Calculations with r2SCAN, run in GPAW 26.7.0, can tell us at which pressure the mean nearest-neighbour distance of AlIr (CsCl type) comes to 2.5834 Å, within a tolerance of 0.0010 Å. It helps to keep in mind that the calculations cover just 0, 2, 4 and 8 GPa, and nothing beyond these settings.

We begin at 0 GPa, which gives 2.5970 Å. With the current result too high, physics offers a clear hint: pressure usually brings the atoms closer together. Following that hint, the search moves to 4 GPa, which gives 2.5836 Å. This result is within the tolerance, which brings the search to an end.